We look for the biaxial strain in the (001) plane at which SnO (P4/nmm) has a volume per atom of 17.79 Å³, within 0.05 Å³. The runs use PBE+D3 in CP2K. The search is limited to -3.6, -2.4, -1.2 and 0 %. Runs at other settings are not possible.

A first calculation at 0 % returns 18.38 Å³. The value so far is too high. Since stretching a crystal usually gives it more volume, the next setting is −1.2 %. It gives 18.08 Å³.

A linear estimate from the last two runs points to about −2.4 %. We run the nearest setting, −2.4 %, and get 17.78 Å³. This lies within the tolerance of the target. The search took three runs.

The runs appear below in the order in which they were done.

| strain (%) | volume per atom (Å³) |
|---|---|
| 0 | 18.38 |
| −1.2 | 18.08 |
| −2.4 | 17.78 |